**Screening crystals of space group Cm for a specified formation energy**

This section searches 13 crystals of space group Cm for a formation energy of -0.400 eV/atom, with a tolerance of 0.100 eV/atom. We compute the formation energy of one candidate after another with SevenNet-l3i5 in SevenNet.

The table below gives the known mean atomic mass of each candidate.

| candidate | mean atomic mass (u) |
|---|---|
| Zn4CdCuO6 | 44.46 |
| Ge7C | 65.05 |
| TaNb2CO2 | 68.46 |
| MgBe3O4 | 14.42 |
| Al2Ga2InSb5 | 91.70 |
| CuAgGeS3 | 56.70 |
| FeCo2Pt | 92.20 |
| MgZnAl4O8 | 23.26 |
| AlGaIn4N6 | 53.34 |
| HfTiNbVSi8 | 49.57 |
| MgZn7O8 | 38.12 |
| Zn3CdO4 | 46.57 |
| AlGaIn3P3N2 | 56.21 |

Within crystals of space group Cm, a crystal with a higher mean atomic mass mostly also has a higher formation energy, according to earlier results. The choice of the next candidate rests on this.

The first candidate is MgZn7O8, and its formation energy comes out as -1.591 eV/atom. This result is too low, so we turn to a crystal with a higher mean atomic mass: TaNb2CO2, whose mean atomic mass is 68.46 u. It gives -1.101 eV/atom. We are below the target and move to Al2Ga2InSb5, whose mean atomic mass of 91.70 u is higher. This gives -0.143 eV/atom. After three runs, the search ends without a match. The results so far, together with the rule that guides the search, place the wanted crystal at a mean atomic mass between 68.46 u and 91.70 u, but none of the untried candidates falls in that range. The closest result belongs to Al2Ga2InSb5, at -0.143 eV/atom.